Using VASP 6.6.1 with PBE, we search for the pressure at which La2LuAl3O9 (Cmmm) has a volume per atom of 10.310 Å³, to within 0.020 Å³. Runs can be done at 0, 2.5, 5 and 7.5 GPa, but not at any setting in between or beyond.

The search begins at 0 GPa, with a result of 10.691 Å³. Physics helps here: pressure lowers the volume per atom. As the current value is too high, we move to 5 GPa. The result is 10.436 Å³.

A linear estimate from the last two runs points to about 7.5 GPa. We use 7.5 GPa, the nearest setting we can run, and obtain 10.319 Å³. That falls close enough to 10.310 Å³, and the search is done.

Here is the full list of runs, kept in the order in which we made them.

| pressure (GPa) | volume per atom (Å³) |
|---|---|
| 0 | 10.691 |
| 5 | 10.436 |
| 7.5 | 10.319 |